This entry records a search for the pressure at which Al2CoRu (P4/mmm) has a minimum optical phonon frequency of 190 cm⁻¹, to within 1 cm⁻¹. All runs use PET-OMat-S in UPET 0.3.1. It should be recorded that runs were possible at 0, 3, 6 and 9 GPa and at no other settings.

The first run, at 0 GPa, gave 175 cm⁻¹. Because the first run was made at the extreme setting and its result was too low, the search can proceed in one direction only. The run at 3 GPa followed and gave 180 cm⁻¹. The last two results, joined by a straight line, indicate roughly 9.0 GPa. At 9 GPa, the closest setting, the result was 190 cm⁻¹. The result agrees with the target of 190 cm⁻¹ within the tolerance, so no further runs are needed. The search took three runs.